To find the share of Si replaced by Ge that gives Pt2Si (I4/mmm) a volume per atom of 16.03 Å³ (within 0.07 Å³), I ran CP2K 2026.2 with PBE at several settings. The calculations can only be done at 0, 25, 50, 75 and 100 %, so those are the values to pick from.

At 25 %, the result was 16.16 Å³. That was above the target, and one run can't show the direction. A second run at 0 % gave 15.81 Å³. Between 0 % and 25 % there is no other setting. The target of 16.03 Å³ is between their results, yet neither is within the tolerance. So I stop here. The closest is 25 %, at 16.16 Å³. Interpolating gives about 16 %.